### Co3RhRu (Cm): finding the share of Co replaced by Ni that gives the wanted maximum zone-centre vibration frequency

At which share of Co replaced by Ni does the maximum zone-centre vibration frequency of Co3RhRu (Cm) reach 244.79 cm⁻¹, within 1.00 cm⁻¹? I answered this with PET-OMat-S calculations in UPET. The only settings available for runs are 0, 33.3, 66.7 and 100 %.

I began with 100 % and got 252.28 cm⁻¹. The next run uses 66.7 % and gives 250.23 cm⁻¹. I chose it because the first run, made at the extreme setting, gave a result that was too high, so only settings on one side were left.

I kept going the same way, to 0 %, and got 229.92 cm⁻¹. From a linear estimate over the last two runs, the target should be near 49 %. The nearest setting I can use is 33.3 %: 245.05 cm⁻¹. That is within the tolerance, so the search ends here.